The question here is which of 15 crystals that contain magnesium has a band gap of 1.99 eV, within 0.10 eV. The band gap is calculated one candidate at a time with HSE06@PBE in GPAW. Structural relaxation had been done separately, with r2SCAN, prior to the calculations reported here. To guide the choice, the table below gives the known mean atomic mass of every candidate.

```
candidate     structure  mean atomic mass (u)
MgCd3HgSe5           Cm                    96
Mg2ZnCd3O6         P2/m                    46
MgSiGeSnN4           Pm                    37
MgZn5TeSe3S2         Pm                    65
MgPbSe2            R-3m                    97
MgCd2HgTe4           Cm                   120
MgHgTeSe            R3m                   108
K2MgF4           I4/mmm                    25
Mg2Cd2Te3Se          Cm                    92
MgZnMo2O8            P2                    34
MgGeN2              R3m                    31
SrMgSe2          P4/mmm                    67
MgZnCdO3         Cmc2_1                    42
CaMg2CdS4            Cm                    41
La2MgO4          I4/mmm                    52
```

Among crystals that contain magnesium, a higher mean atomic mass has mostly gone together with a smaller band gap in earlier results. The search uses this as a guide.

The search begins with MgHgTeSe. Its calculated band gap is 0.95 eV. This is too low, so a crystal with a lower mean atomic mass is next: Mg2Cd2Te3Se, whose mean atomic mass is 92 u. It gives 1.97 eV. This crystal therefore meets the requirement, which completes the search.